The question is at which share of F replaced by O the volume per atom of Ag2F (CdI2 type) equals 14.332 Å³, to within 0.030 Å³. It is answered by PBEsol calculations carried out in VASP. Runs are available only at the following settings: 0, 25, 50, 75 and 100 %.

Run 1, at 75 %: 13.843 Å³. Since the value falls short of the target and a single point gives no slope, a run at 25 % follows. Result: 14.187 Å³. A straight line through the last two runs reaches the target at about 4 %. The nearest available setting is 0 %, which gives 14.335 Å³. This is within the tolerance, and the search ends.